I want the share of O replaced by N at which the lattice parameter b of V2O5 (C2/c) reaches 4.6655 Å, within 0.0020 Å. I calculate it with r2SCAN in the unnamed code. I have no settings other than 0, 3.33, 5 and 10 % to work with.

Starting point 3.33 %. Result: 4.6591 Å. Too low, direction unknown. I try 0 % and get 4.6465 Å. Drawing a straight line through the last two results, I expect the target at about 5.0 %. At 5 %, the nearest setting, the result is 4.6642 Å. That meets the target of 4.6655 Å, and I end the search.

All runs described above are listed below in the order I made them.

```
share replaced (%)   b (Å)
3.33                4.6591
0                   4.6465
5                   4.6642
```